The aim of this search is to find which of 11 crystals of space group Cmcm has a minimum direct gap of 4.450 eV, within 0.100 eV. The minimum direct gap is calculated with PBE in Quantum ESPRESSO for one candidate at a time. Earlier calculations give the formation energy for each candidate, as shown in the following table.

| candidate | formation energy (eV/atom) |
|---|---|
| Si3Ge | 0.017 |
| MgSn2O5 | -1.865 |
| SrCuBiS3 | -0.906 |
| MgZr2O5 | -3.233 |
| SrCuBiO3 | -1.344 |
| Y3ReO8 | -2.825 |
| SrCuBiSe3 | -0.845 |
| CaLiF3 | -3.351 |
| SrPbO3 | -1.704 |
| BiAsO4 | -1.201 |
| K2AgBi | -0.344 |

Earlier results suggest a useful rule for crystals of space group Cmcm: where the formation energy is higher, the minimum direct gap is mostly smaller. The search followed this rule in choosing candidates. As a starting point, SrPbO3 is calculated, giving a minimum direct gap of 0.789 eV. Since the result lies below the target, the next candidate should have a lower formation energy. This is CaLiF3, with -3.351 eV/atom, and its calculation gives 6.662 eV. The last two results define a straight line that reaches the target at a formation energy of about -2.731 eV/atom. Of the candidates not yet calculated, Y3ReO8 (-2.825 eV/atom) is closest, and its result is 2.024 eV. A straight line through the last two results puts the target at a formation energy of about -3.100 eV/atom. Of the remaining candidates, MgZr2O5 comes nearest, with -3.233 eV/atom, and it gives 4.423 eV. This crystal therefore meets the target of 4.450 eV, and no further candidates need to be examined.